This entry records a search for the pressure at which HfRhGe (P-62m) attains a lattice parameter c of 3.788 Å to within 0.003 Å, using PET-OMat-S in UPET. For this question the available runs cover 0, 2, 4, 6 and 8 GPa only.

At 8 GPa, the starting point, the calculation yields 3.776 Å.
Given that pressure usually shortens the lattice parameters, a result that is too low calls for a move toward 4 GPa. The run there gives 3.799 Å.
A straight line through the last two runs reaches the target at about 5.9 GPa. The nearest available setting is 6 GPa, which gives 3.787 Å.
This meets the target of 3.788 Å within the tolerance, and the search is complete.

Below, the same runs are set out one per row, following the order in which they were made.

```
pressure (GPa)  c (Å)
8               3.776
4               3.799
6               3.787
```